The aim was to find the pressure for which the density of LaYAl2O6 (Imm2) equals 6.05 g/cm³ within 0.02 g/cm³. All runs used PBEsol in Quantum ESPRESSO. Calculations are available only at the following settings: 0, 3, 6, 9 and 12 GPa.

The first run, at 0 GPa, gives 5.97 g/cm³. Because pressure raises the density, a value that is too low indicates on which side the target lies. The next run was therefore made at 3 GPa and yielded 6.06 g/cm³. The tolerance is thus satisfied, and the search terminates after two runs.